# Adjusting the share of Ga replaced by Al to set the lattice parameter b of Ga4In4Se5S3 (Pm)

We sought the share of Ga replaced by Al at which Ga4In4Se5S3 (Pm) had a lattice parameter b of 3.783 Å, within 0.001 Å, and answered the question with LDA in SIESTA. Only the settings 0, 25, 50, 75 and 100 % were open to calculation.

Starting at 25 %, the calculation gave 3.795 Å.

As the result lay above the target and the direction was not yet known, a second run was made at 0 %. This gave 3.800 Å.

By a linear estimate through the last two points, the target lay at about 85 %. At 75 %, the nearest setting that could be used, the result was 3.788 Å.

The last step had gone the right way but not far enough, so the next run went further, to 100 %, and gave 3.783 Å.

Since the value was within the tolerance, the search concluded, having required four runs in all.